### Screening crystals of space group R3m that contain phosphorus for a chosen density

The search covers 8 crystals of space group R3m that contain phosphorus, looking for a density of 4.65 g/cm³ within 0.06 g/cm³, and each candidate is calculated individually with r2SCAN in VASP. Each candidate comes with a known mean atomic mass, listed here.

| candidate | mean atomic mass (u) |
|---|---|
| AlGa6P4N3 | 43.66 |
| B5Sb2P3 | 39.05 |
| Ga4As3P | 66.83 |
| Al5B2As5P2 | 42.36 |
| Al5As2P3 | 37.77 |
| In5As2P3 | 81.69 |
| Ga5As2P3 | 59.14 |
| Ga7As3P4 | 59.77 |

In earlier results for crystals of space group R3m that contain phosphorus, those with a higher mean atomic mass have mostly had a higher density as well, and this guides the choice here.

First up is Ga4As3P, with a result of 5.02 g/cm³.

That is too high, so the next candidate should have a mean atomic mass that is lower: Ga5As2P3, with 59.14 u. It gives 4.63 g/cm³.

This is the crystal we were looking for, so the search stops here.